The aim was a minimum direct gap of 0.357 eV for AlInSbP (Pmm2), to within 0.005 eV, by adjusting the biaxial strain in the (001) plane. The calculations used revPBE+D3(BJ) in VASP 6.6.1. Please keep in mind that only -2, -1, 0, +1 and +2 % can be computed. Intermediate settings are not accessible.

At 0 %, the calculation gives 0.383 eV.

That is too high, and a single run does not show which way to go, so the next run was at -1 %. It gave 0.359 eV.

With the result inside the tolerance, the search stops at this point.